This search seeks the biaxial strain in the (001) plane for which Ga3AlN4 (P-43m) has a band gap of 2.34 eV, with a tolerance of 0.01 eV. Each run is a PBEsol calculation performed in VASP. Calculations are available only at the following settings: -0.8, 0, +0.8 and +1.6 %.

Starting at 0 %, one obtains 2.32 eV. As the result falls short of the target and its dependence on the setting is not yet known, a second point is taken at +1.6 %, which gives 2.13 eV. This step went in the wrong direction, so the search turns to -0.8 %, on the opposite side. The result is 2.34 eV. With this result inside the tolerance, the search is complete after three runs.

All runs of this study are tabulated below in the order of their execution.

| strain (%) | band gap (eV) |
|---|---|
| 0 | 2.32 |
| 1.6 | 2.13 |
| -0.8 | 2.34 |